# Screening crystals of three elements for a chosen maximum zone-centre phonon frequency without LO shift

The aim was to find, among 15 crystals of three elements, one whose maximum zone-centre phonon frequency without LO shift is 566.54 cm⁻¹ to within 20.00 cm⁻¹. I used PET-MAD-S 1.6 in UPET and calculated one candidate at a time.

I start from the volumes per atom obtained in earlier calculations, which the table below gives for each candidate.

```json
[
  {"candidate": "YGaN2 (P4/mmm)", "volume per atom (Å³)": 12.55},
  {"candidate": "WSnO5 (Pmn2_1)", "volume per atom (Å³)": 13.97},
  {"candidate": "ZrTi7S8 (P-6m2)", "volume per atom (Å³)": 15.34},
  {"candidate": "Ti2ZnSi (Pmmm)", "volume per atom (Å³)": 14.78},
  {"candidate": "LiCdCu2 (P6_3/mmc)", "volume per atom (Å³)": 14.85},
  {"candidate": "Pd4SiSn3 (R3)", "volume per atom (Å³)": 17.87},
  {"candidate": "Ti3InN4 (Pm-3m)", "volume per atom (Å³)": 10.36},
  {"candidate": "Ta2Nb3P5 (P-6m2)", "volume per atom (Å³)": 15.87},
  {"candidate": "ScBSe3 (I-4m2)", "volume per atom (Å³)": 20.65},
  {"candidate": "PbZrO3 (P4mm)", "volume per atom (Å³)": 14.60},
  {"candidate": "Lu2TlAg (Heusler)", "volume per atom (Å³)": 23.54},
  {"candidate": "InAu3Bi4 (P-3m1)", "volume per atom (Å³)": 27.12},
  {"candidate": "CsNaCl2 (Cmcm)", "volume per atom (Å³)": 30.71},
  {"candidate": "Hg4Te3S (Cmmm)", "volume per atom (Å³)": 27.63},
  {"candidate": "NaBrF2 (R-3m)", "volume per atom (Å³)": 18.25}
]
```

I relied on a trend seen in earlier results for crystals of three elements: where the volume per atom is larger, the maximum zone-centre phonon frequency without LO shift mostly falls.

My first calculation was for LiCdCu2. The result is 415.92 cm⁻¹. That is too low, so I turned next to a crystal with a smaller volume per atom: Ti3InN4, whose volume per atom is 10.36 Å³. It gives 614.20 cm⁻¹. A straight line through the last two results puts the target at a volume per atom of about 11.44 Å³. Of the remaining candidates, YGaN2 comes nearest, at 12.55 Å³. It gives 559.30 cm⁻¹. This crystal meets the target of 566.54 cm⁻¹, and I ended the search here.